**Searching among crystals that contain selenium for a crystal with a chosen minimum direct gap**

Calculations at the HISS level in the unnamed plane-wave code are used here to find, one by one, which of 14 crystals that contain selenium has a minimum direct gap of 3.34 eV, within 0.10 eV. Before these calculations, all structures were relaxed with HSE06.

Each candidate comes with a known mean atomic mass, listed here.

```
candidate   structure  mean atomic mass (u)
ZnInAsSe          R3m                  83.5
CuBSe2          I-42d                  58.1
Ag2SeO4          Fddd                  51.2
Pb5Te3Se2        R-3m                 157.7
GeSe2           I-42d                  76.9
CdHg2Se2S      Cmc2_1                 117.3
Cd2SeS          I-42d                  84.0
Mg2ZnCdSe4      I-42m                  67.8
Mg2CdSeS2      Cmc2_1                  50.7
Zn3Hg2Se5        Imm2                  99.2
SiSe2          C222_1                  62.0
SnPb6Se7         R-3m                 136.8
Ag2SiSe3       Cmc2_1                  80.1
SrAlGaSe4      P4/nbm                  71.5
```

For crystals that contain selenium, earlier results indicate that minimum direct gap mostly falls where mean atomic mass is higher. The search uses this to pick candidates. The search begins with Cd2SeS, which gives 2.16 eV. Too low. Next is Mg2CdSeS2, whose mean atomic mass of 50.7 u is lower, with a result of 3.87 eV. Next, SiSe2 is chosen, since its mean atomic mass of 62.0 u lies nearest to the 61.0 u given by a straight line through the last two results. It gives 3.31 eV. That matches 3.34 eV closely enough, so the search stops after three runs.